We seek the share of Ga replaced by Al that brings the Debye temperature of GaAs (zinc blende) to 364.90 K. The tolerance is 2.00 K. Calculations use PBEsol in VASP 6.6.1. Calculations are available only at 0, 25, 50, 75 and 100 %.

At 100 %, the result is 380.92 K. The search began at an end of the available settings. That result exceeds the target. The next candidate is 50 %, on the only side left. It yields 352.24 K. A straight line through the last two points meets the target near 72 %. We take 75 %, the nearest setting, which gives 365.26 K. This is within the tolerance of the target, so the search stops.